WSeS (P-6m2): search over biaxial strain in the (0001) plane for a target in-plane stress

Aim of this series: the biaxial strain in the (0001) plane giving WSeS (P-6m2) an in-plane stress of 1.49 GPa within 0.30 GPa, found from runs with r2SCAN+D3(BJ) in VASP 6.6.1. The runs were limited to -1, -0.5, +0.5 and +1 %. No other settings were possible.

First run at +1 %: 2.67 GPa. So far the result was too high. It is known that more stretching needs more tensile stress. On that basis -0.5 % was chosen next. It gave -1.41 GPa. Fitting a straight line to the last two runs gave about +0.57 %. The closest setting on hand, +0.5 %, was run next and gave 1.36 GPa. The result lay within the tolerance, so the search stopped there.